Which of 12 crystals of two elements has a Drude plasma energy of 12.152 eV, within 0.200 eV? We calculate the Drude plasma energy with SCAN in VASP 6.6.1, one candidate at a time. The next table collects the volume per atom for each candidate, as found in earlier calculations.

| candidate | structure | volume per atom (Å³) |
|---|---|---|
| VCr | CsCl type | 12.0 |
| FeRu | WC type | 11.6 |
| ReW | CsCl type | 15.1 |
| AlIn | P4/mmm | 20.9 |
| TiC | rock salt | 10.1 |
| AlIr | CsCl type | 13.0 |
| TaW | CsCl type | 16.4 |
| TaNb | CsCl type | 17.7 |
| WMo | CsCl type | 15.6 |
| TaMo | CsCl type | 16.4 |
| HfC | rock salt | 12.3 |
| AuIr | CsCl type | 15.3 |

Among crystals of two elements, a larger volume per atom mostly goes with a higher Drude plasma energy, according to earlier results. This guides our next pick.

First we calculate AlIr, which gives a Drude plasma energy of 4.217 eV. That is too low, so we turn to a crystal with a larger volume per atom: AlIn, with 20.9 Å³. It gives 12.035 eV. With this crystal the search is complete after two runs, since it is the one we are looking for.